Our question is this: which pressure brings the volume per atom of W2TeO9 (Cmmm) to 14.99 Å³, to within 0.04 Å³? To find out, we run calculations with PBE in VASP. The available settings are 0, 2.5, 5 and 10 GPa, and runs can only be done at these values.

At 5 GPa, the first calculation gives 14.76 Å³.

The current result is too low. We can use what we know, namely that pressure lowers the volume per atom, to pick 2.5 GPa as the next setting. It gives 14.97 Å³. We have hit the target of 14.99 Å³ closely enough, so no more runs are needed. In total the search took two runs.